Task: find the biaxial strain in the (010) plane at which the mean nearest-neighbour distance of ZrSi2O6 (C222) reaches 1.6856 Å within 0.0008 Å, using PBE calculations in SIESTA 5.4.2. Only the settings 0, +1.5, +3 and +4.5 % are available for runs.

The first run, at 0 %, gives 1.6757 Å.
Stretching a crystal usually moves its atoms apart. With the value too low, the search moves to +3 %, which gives 1.6852 Å.
This lies within the tolerance. Done after two runs.